This problem asks for the biaxial strain in the (001) plane that brings the band gap of SiC (zinc blende) to 2.20 eV, within 0.01 eV. Each run is a G0W0@LDA calculation in ABINIT. All calculations use crystal structures that had previously been relaxed with PBEsol. The settings for which runs can be made are limited to 0, +0.5, +1 and +1.5 %. Values between or beyond these cannot be calculated.

A first run is made at 0 %. It gives 2.29 eV.

The first run, at the extreme setting, gave a value that was too high, which leaves only one direction open. The run at +0.5 % comes next and yields 2.20 eV.

The target is thus met within the tolerance, and the search concludes after two runs.